Which of the crystals that contain indium has the volume per atom we are after?

We have 10 crystals that contain indium and want one whose volume per atom is 32.725 Å³, give or take 0.800 Å³. The volume per atom is calculated with MACE at the MACE-MPA-0 level, one crystal at a time.

We can make use of the mean atomic mass, which is known for every candidate and given in this table.

| candidate | structure | mean atomic mass (u) |
|---|---|---|
| Sc3InN4 | P-6m2 | 38.21 |
| MgIn2N2 | R-3m | 56.39 |
| Li6In5Cd | P3m1 | 60.68 |
| AlIn3Sb3As | R3m | 101.46 |
| BaSr3Ta2In2O12 | I4mm | 59.19 |
| NaInCu2O4 | Amm2 | 41.11 |
| AlIn5Sb6 | Cm | 110.97 |
| ZnGaIn3CdO8 | R3m | 51.43 |
| Mn3InC | Pm-3m | 58.33 |
| ZnIn4CdO8 | F-43m | 54.65 |

For crystals that contain indium, earlier results suggest that the volume per atom is mostly larger where the mean atomic mass is higher. This is our guide in choosing the next candidate.

1. Our first calculation is for NaInCu2O4, and it gives 12.118 Å³.
2. Too low. Following the rule of thumb, we move to a higher mean atomic mass and try AlIn5Sb6 (110.97 u), which gives 34.952 Å³.
3. A linear estimate from the last two results suggests a mean atomic mass of about 104.16 u. Among those left, AlIn3Sb3As is nearest at 101.46 u. Its result is 32.759 Å³.

This is within the tolerance, so this crystal is the one we were looking for.